## Which of the crystals that contain tungsten has the required density

Using CP2K at the rev-vdW-DF2 level, we looked for a crystal among 10 crystals that contain tungsten whose density is 13.1 g/cm³, within 0.2 g/cm³, one calculation at a time.

The candidates with their known mean atomic mass:

```json
[
  {"candidate": "NbPdW2Si5 (Cm)", "mean atomic mass (u)": 79},
  {"candidate": "WS2 (R3m)", "mean atomic mass (u)": 83},
  {"candidate": "TaW3Se2S6 (Imm2)", "mean atomic mass (u)": 90},
  {"candidate": "Ti3WC4 (R-3m)", "mean atomic mass (u)": 47},
  {"candidate": "TaNbW2 (F-43m)", "mean atomic mass (u)": 160},
  {"candidate": "Zn6WMoN8 (Pm)", "mean atomic mass (u)": 49},
  {"candidate": "ReWS4 (P-6m2)", "mean atomic mass (u)": 83},
  {"candidate": "WMo2 (Fmmm)", "mean atomic mass (u)": 125},
  {"candidate": "WMoTeS3 (P3m1)", "mean atomic mass (u)": 84},
  {"candidate": "W2Se3S (P-3m1)", "mean atomic mass (u)": 106}
]
```

For crystals that contain tungsten, earlier results show that a higher mean atomic mass mostly goes with a higher density. The choice of candidate follows this.

The first candidate is Zn6WMoN8, with a density of 6.5 g/cm³.

The result is below the target, so we moved to WMo2, whose mean atomic mass is higher at 125 u. It gives 13.1 g/cm³.

That identifies the crystal sought, and no further candidates are needed.